Among 10 fluorine-doped crystals, we are looking for one whose change in volume per atom is 0.44 %, to within 0.09 %. Each candidate is calculated in turn with LDA in the unnamed code. The table below gives the distance to the site's neighbours for each candidate, taken from earlier calculations.

\begin{tabular}{lrrr}
\hline
candidate & crystal structure & defect & mean distance to neighbours (Å) \\
\hline
LiNbO2 & P6\_3/mmc & F-doped, cell of 32 atoms & 2.1850 \\
ZnO & wurtzite & F-doped, cell of 36 atoms & 2.1320 \\
Cs2RbTaO8 & I-42m & F-doped, cell of 24 atoms & 2.0280 \\
Y2O3 & R-3c & F-doped, cell of 30 atoms & 2.3772 \\
ZrO2 & P4\_2/nmc & F-doped, cell of 24 atoms & 2.4046 \\
ZrTi2Pb3O9 & Cm & F-doped, cell of 30 atoms & 2.1956 \\
Zr2SN2 & P6\_3/mmc & F-doped, cell of 40 atoms & 2.9088 \\
SiO2 & P4\_2/mnm & F-doped, cell of 24 atoms & 1.9543 \\
In2O3 & Pbcn & F-doped, cell of 40 atoms & 2.3159 \\
Nb2VWO8 & P2/m & F-doped, cell of 24 atoms & 2.1673 \\
\hline
\end{tabular}

We can use what earlier results tell us about fluorine-doped crystals. In these, the ones with a larger distance to the site's neighbours mostly have a smaller change in volume per atom, and this steers the search.

1. We begin with F-doped Zr2SN2, which gives -0.42 %.
2. That is too low, so next we take a crystal with a smaller distance to the site's neighbours: F-doped ZrO2, whose distance to the site's neighbours is 2.4046 Å. It gives 0.29 %.
3. Joining the last two results with a straight line points to a distance to the site's neighbours of about 2.2981 Å. Among the remaining crystals, F-doped In2O3 is closest with 2.3159 Å. It yields 1.40 %.
4. Drawing a straight line through the last two results, we expect the target near a distance to the site's neighbours of 2.3926 Å. The closest remaining candidate is F-doped Y2O3, at 2.3772 Å, which gives 0.39 %.

This is the crystal we were looking for.